### Which of the films that contain germanium has the wanted work function

A work function of 3.86 eV, to within 0.04 eV, is wanted from among 13 films that contain germanium. The work function is worked out in the unnamed code with PBE, one crystal at a time.

From earlier calculations, the candidates have the following values of mean nearest-neighbour distance.

| candidate | crystal structure | film | mean nearest-neighbour distance (Å) |
|---|---|---|---|
| Fe3Ge(111) | Cu3Au type | 4.2 Å | 2.4705 |
| Ti3CoPd2Ge3(010) | Amm2 | 17.2 Å | 2.5075 |
| TiAgGe(10-10) | P-62m | 11.7 Å | 2.6086 |
| Ge2PbC(11-20) | P-6m2 | 5.9 Å | 2.1413 |
| CoNiSi3Ge(11-20) | R3m | 5.8 Å | 2.3370 |
| SiGe2Pb(11-20) | P3m1 | 8.5 Å | 2.5211 |
| Ti3TlAg2Ge3(10-10) | – | 12 Å, Tl at the surface | 2.6447 |
| Si3Ge4SnPbC(010) | Cm | 7.8 Å | 2.2734 |
| Ge3C(11-20) | P-6m2 | 3.6 Å | 2.0631 |
| Si3Ge4Sn2C(010) | Imm2 | 6.0 Å | 2.3716 |
| Ni4Si2GeSn(010) | – | 12 Å, Sn at the surface | 2.3218 |
| NiPdSiGe(100) | Pmn2_1 | 6.7 Å | 2.3352 |
| HfTiSi2Ge2(110) | F222 | 8.7 Å | 2.5905 |

Among films that contain germanium, a larger mean nearest-neighbour distance has mostly gone with a smaller work function in earlier results. The search uses this as a guide, within films that contain germanium.

Starting with Si3Ge4SnPbC(010), the result is 4.23 eV.

Above the target, so the search moves to a larger mean nearest-neighbour distance. Fe3Ge(111), with 2.4705 Å, gives 4.66 eV.

For Fe3Ge(111), the result moved away from the target rather than towards it. Mean nearest-neighbour distance is therefore not the whole story. The search continues. Since the value is too high, Ti3TlAg2Ge3(10-10) is chosen for its larger mean nearest-neighbour distance of 2.6447 Å. Its result is 3.54 eV.

A straight line through the two latest results meets the target at a mean nearest-neighbour distance of about 2.5949 Å. HfTiSi2Ge2(110) (2.5905 Å) is the nearest still untried, and it gives 4.01 eV.

On a linear estimate the target needs a mean nearest-neighbour distance of about 2.6078 Å. Among the remaining candidates, TiAgGe(10-10) is closest at 2.6086 Å. Its result is 3.85 eV.

This is the crystal that was looked for, so the search ends here.